For TaNbN2 (Pmm2), the lattice parameter c is to be brought to 5.140 Å, within 0.001 Å, by varying the share of N replaced by C. Calculations with PET-MAD-S 1.6 in UPET supply the values. Calculations are available only at 0, 6.25, 12.5 and 25 %.

At 12.5 %, the starting point, the result is 5.124 Å. This is too low, and one run does not show which direction to take. A second run at 0 % gives 5.112 Å. A straight line through the last two runs reaches the target at about 29.2 %. The nearest available setting is 25 %, which gives 5.140 Å. This meets the tolerance. The search is complete.